# Looking through crystals that contain lithium for a given Debye temperature

We have 13 crystals that contain lithium and want one whose Debye temperature is 167 K, give or take 10 K. We calculate the Debye temperature for one candidate after another with PBEsol in VASP. For each candidate, the mean atomic mass is already known. Here it is:

```
candidate	structure	mean atomic mass (u)
Na7LiSe4	P-43m	40.3
Li6PIO5	F-43m	21.5
LiAg3Br4	Pm-3m	81.3
Li6IBrCl4	Cmmm	32.5
BaLiAs	P-6m2	73.1
RbNaLi2O2	Pmn2_1	25.7
LiAlSn	half-Heusler	50.9
LiZnAs	half-Heusler	49.1
NaLi3Br4	Pm-3m	45.4
Li2TaSbO6	R3	41.3
Li2TaAsO6	R-3	36.6
LiInO2	I4_1/amd	38.4
Li4SeS	P4/mmm	23.1
```

We lean on a trend from earlier results. In crystals that contain lithium, the ones with a higher mean atomic mass mostly show a lower Debye temperature, and that tells us where to look.

First up is Li4SeS. It comes out at 462 K.

That is too high, so we pick a crystal with a higher mean atomic mass: LiZnAs, at 49.1 u, which gives 387 K.

That lands too high. We choose BaLiAs, which has a higher mean atomic mass of 73.1 u, and get 256 K.

Too high. We move to a higher mean atomic mass and take LiAg3Br4, whose mean atomic mass is 81.3 u. It gives 167 K.

This crystal fits 167 K, and the search ends here after four runs.